**Target transverse strain for Co6NiPt (P-6m2): a scan over strain along [0001] under uniaxial stress**

The target is a transverse strain of −0.18 % for Co6NiPt (P-6m2), with a tolerance of 0.04 %. The setting varied is the strain along [0001] under uniaxial stress. Each run uses PBEsol in VASP. The set of possible settings was limited to -1.6, -0.8, +0.8 and +1.6 %.

Run one is at +1.6 %, with a result of −0.36 %. The result so far is too low. It is known that a crystal that is stretched in one direction usually shrinks across it. The next run therefore uses +0.8 %. It gives −0.19 %. The tolerance is met, and the search stops after two runs.